The question here is which of 10 crystals with the rock-salt structure has a maximum zone-centre phonon frequency without LO shift of 248.42 cm⁻¹, within 5.00 cm⁻¹. I calculated the maximum zone-centre phonon frequency without LO shift for one candidate at a time with PET-MAD-S 1.6 in UPET. The volume per atom of each candidate is known from earlier calculations and is listed in the following table.

\begin{tabular}{lr}
\hline
candidate & volume per atom (Å³) \\
\hline
LuTe & 27.1 \\
ScSe & 20.3 \\
LaSb & 35.1 \\
SiC & 8.2 \\
CaTe & 32.6 \\
KCl & 31.1 \\
InS & 22.4 \\
ScAs & 20.6 \\
LaAs & 29.1 \\
YAs & 24.6 \\
\hline
\end{tabular}

The choice was guided by earlier results for crystals with the rock-salt structure, in which a larger volume per atom mostly came with a lower maximum zone-centre phonon frequency without LO shift.

1. I began with InS, which gave 103.22 cm⁻¹.
2. With the result too low, a smaller volume per atom was called for, and ScSe (20.3 Å³) came next, giving 249.40 cm⁻¹.

This crystal is the one that was sought, and the search ended after two runs.